For GaInAsP (R3m), the biaxial strain in the (0001) plane was varied to bring the mean nearest-neighbour distance to 2.4721 Å, within 0.0007 Å. Each run was a PBEsol calculation in VASP. Runs were possible only at the settings -1, -0.5, 0, +0.5 and +1 %, so the calculations were limited to these values.

A first run was made at 0 %. It gave 2.4694 Å. At this point the value was too low. From physics, stretching a crystal usually moves its atoms apart. Following this, +1 % was run next and gave 2.4756 Å.

A linear estimate from the last two runs put the target at about +0.44 %. The closest setting available was +0.5 %, and the run there gave 2.4725 Å. As this was close enough to 2.4721 Å, the search was finished.